### Share of Ga replaced by Al as a route to a target mean nearest-neighbour distance in Ga3InAs3N (Pmm2)

At which share of Ga replaced by Al does the mean nearest-neighbour distance of Ga3InAs3N (Pmm2) reach 2.2039 Å, within 0.0009 Å? Calculations with PET-OMAD-S in UPET answer this. Runs could be performed at 0, 16.7, 50, 83.3 and 100 % and at no other settings.

Starting at 16.7 %, the value obtained is 2.2170 Å. A second run at 50 % is needed, because the value is too high and one run does not reveal which way to move. It gives 2.2103 Å. Drawing a straight line through the last two results puts the target near 82 %, so the next run is at 83.3 %, the closest setting available. It gives 2.2060 Å. The last two runs, joined by a straight line, point to about 100 %. The closest available setting, 100 %, gives 2.2037 Å. Since this is within the tolerance of the target value, the search was complete after four runs.